Which of 12 films that contain phosphorus has a work function of 4.939 eV, to within 0.060 eV? To answer this, candidates are calculated one after another with PBEsol, using the unnamed plane-wave code. The candidates and their mean nearest-neighbour distances, as known from earlier calculations, are summarised below.

\begin{tabular}{lrrr}
\hline
candidate & crystal structure & film & mean nearest-neighbour distance (Å) \\
\hline
NiP2(001) & Pa-3 & 8.1 Å & 2.1650 \\
FeP(100) & Pnma & 7.6 Å & 2.2027 \\
AlBP2(100) & C2/m & 11.8 Å & 2.0042 \\
ThAgPO(100) & – & 8 Å, Th at the surface & 2.3868 \\
CuP2(110) & P2\_1/c & 7.1 Å & 2.2259 \\
RuPSe(010) & P2\_1/c & 8.9 Å & 2.3119 \\
NbP(110) & I4\_1md & 3.5 Å & 2.4434 \\
La5As4P(010) & Immm & 6.1 Å & 2.9262 \\
VP(11-20) & NiAs type & 12.4 Å & 2.3238 \\
HfP(11-20) & P6\_3/mmc & 3.6 Å & 2.5050 \\
MoP(11-20) & WC type & 9.6 Å & 2.4041 \\
Ni2AsP(010) & C2/m & 7.0 Å & 2.2124 \\
\hline
\end{tabular}

Within films that contain phosphorus, earlier results suggest that the work function is mostly smaller where the mean nearest-neighbour distance is larger. The candidates are chosen with this in mind.

The search started from NbP(110), for which the calculated work function is 4.336 eV. Since the value falls short of the target, the next candidate was chosen with a smaller mean nearest-neighbour distance. This is FeP(100), at 2.2027 Å, and the result was 5.032 eV. A linear estimate from the last two results suggests a mean nearest-neighbour distance of roughly 2.2349 Å. The closest remaining candidate is CuP2(110), with 2.2259 Å, whose calculation yielded 4.655 eV. As the value is too low, the search moved to a smaller mean nearest-neighbour distance, taking Ni2AsP(010) (2.2124 Å). The outcome was 4.914 eV. This identifies the crystal sought, and no further candidates need to be examined.